# Selecting among crystals that contain zinc by effective electron mass

Which of 10 crystals that contain zinc has an effective electron mass of 0.283 mₑ, within 0.008 mₑ? To answer this, the effective electron mass is calculated with PBEsol in the unnamed plane-wave code for one candidate after another. The table below lists the band gap of every candidate, taken from earlier calculations.

```
candidate          band gap (eV)
ZnCd2Hg2S5 (Cm)              0.4
ZnCd4TeS4 (I-4m2)            0.4
MgZn4Se4S (R3m)              1.4
Zn2SiO4 (Pbam)               2.4
Zn3Al2SnO8 (Cm)              1.7
ZnCd3Se2S2 (Cmm2)            0.8
Zn4SiSnO8 (F-43m)            1.3
Zn6Te2Se3S (P1)              0.4
ZnBe3SeS3 (R3m)              1.4
Zn5Cd2Se7 (R3m)              0.7
```

Since earlier results for crystals that contain zinc mostly pair a larger band gap with a larger effective electron mass, the band gap of each candidate serves as a guide to its effective electron mass.

First, ZnCd2Hg2S5 is calculated, giving 0.062 mₑ. Since the value is too low, the next choice is Zn3Al2SnO8, with a larger band gap of 1.7 eV. The result is 0.270 mₑ. The result is below the target. We therefore move to a crystal with a larger band gap, namely Zn2SiO4 (2.4 eV), which gives 0.280 mₑ. The result lies within the tolerance, which makes this the crystal the search set out to find.